Effect of biaxial strain in the (001) plane on the strain normal to the plane of W2MoSi6 (C222)

Target: a strain normal to the plane of 0.679 % for W2MoSi6 (C222), within 0.060 %. Setting varied: biaxial strain in the (001) plane. Method: r2SCAN in the unnamed plane-wave code. Keep in mind that the calculations are available at -1, -0.5, +0.5 and +1 % and at no other settings.

Starting at -0.5 %, we obtain 0.318 %.

At this point the result is too low. It is known that a crystal that is stretched in a plane usually gets thinner across it. Following that, the next run uses -1 %, and the value there is 0.648 %.

That result is close enough to the target, and the search ends.